We seek the biaxial strain in the (0001) plane that brings the strain normal to the plane of AlAs (wurtzite) to 1.588 %. The tolerance is 0.100 %. Calculations use PBEsol in VASP. Calculations are available only at -3, -1.5, +1.5 and +3 %.

We start at -1.5 %. This gives 0.765 %. Because a crystal that is stretched in a plane usually gets thinner across it, a result that is too low points to -3 %. That setting gives 1.572 %. The tolerance is met, and the search ends here.